Task: find which of 13 crystals of space group R-3m has a formation energy of −1.4983 eV/atom, within 0.0900 eV/atom. The formation energy is calculated for one candidate at a time with r2SCAN in VASP. The mean atomic mass is already known for all candidates and is listed as follows.

```
candidate   mean atomic mass (u)
Zr4HfN5                     61.3
NaTlO2                      64.8
Cu4Ru                       71.1
LaGe2BiO6                   58.9
Rh3Pb2S2                   112.5
Sr3V2O8                     37.9
Bi2S3                      102.8
Zr3N4                       47.1
Cu2AgSn                     88.4
YSc2GaN4                    38.1
In6Te                      116.6
Cs2CdSeSO6                  53.2
Ga4I7                      106.1
```

Earlier results for crystals of space group R-3m show that those with a higher mean atomic mass mostly have a higher formation energy. This guides the choice of candidates.

The search begins with Bi2S3, for which the result is 0.2983 eV/atom.

Too high. Moving to a lower mean atomic mass, Cs2CdSeSO6 (53.2 u) is calculated and yields −1.5604 eV/atom.

The value agrees with −1.4983 eV/atom within tolerance, which identifies this crystal as the one being searched for.